This search looks for the pressure that gives Li2S (antifluorite) a mean nearest-neighbour distance of 2.484 Å, allowing 0.008 Å. All runs are done in GPAW 26.7.0 with PBE. The available settings are restricted to 0, 3, 6 and 12 GPa.

The first run, at 3 GPa, gives 2.428 Å.

The current value is too low. Since pressure usually brings the atoms closer together, the next run moves to 0 GPa, which gives 2.479 Å. This meets the target of 2.484 Å within the tolerance, and the search is complete after two runs.